We wish to determine the pressure that brings the change in volume per atom of AlGa2P3 (Cm) to −4.294 %, to within 0.200 %. The calculations are made in VASP with PBEsol. The available settings are limited to 1, 2, 3 and 4 GPa, and the answer must be sought among these.

At 1 GPa, the calculated value is −1.130 %. Since the first run sat at the edge of the available settings and its value was too high, the remaining settings all lie on one side. Of these, 3 GPa is tried next and gives −3.213 %. The last two runs define a straight line, which crosses the target at approximately 4.0 GPa. At the nearest available setting, 4 GPa, we obtain −4.178 %. With this result the target is met within the tolerance. In total the search required three runs.

To close this part, the runs are shown once more in a single table, in the order in which they were done.

| pressure (GPa) | change in volume (%) |
|---|---|
| 1 | −1.130 |
| 3 | −3.213 |
| 4 | −4.178 |